To find which of 13 sheets that contain selenium reaches an electron affinity of 3.82 eV within 0.07 eV, the candidates are calculated one by one with PBEsol in GPAW 26.7.0. For each candidate, the band gap is already known from earlier calculations and is given in the following table.

```
candidate	band gap (eV)
Hf4TeSe3S4	0.36
HfSn3Se3S5	0.37
Ge4Se3S	0.92
As4SeS5	1.81
As4Se5S	0.67
Zr4TeSe3S4	0.26
W3Se4S2	1.71
TaHgSeS2	1.60
CdMoSeO6	3.35
Pb8Se5S3	1.21
Bi2Sb4Se9	0.54
In2SbAsTe3Se3	0.46
In2Sb6Te5Se6S	0.48
```

Within sheets that contain selenium, earlier results show that the electron affinity is mostly smaller where the band gap is larger. This tendency guides the selection.

For As4Se5S, the first candidate, the electron affinity comes out as 4.60 eV. Too high a result points to a larger band gap, and TaHgSeS2, at 1.60 eV, is calculated next, yielding 4.47 eV. With the value too high, As4SeS5 follows, having a larger band gap of 1.81 eV. It gives 3.82 eV. With this result inside the tolerance, the search among crystals ends after three runs.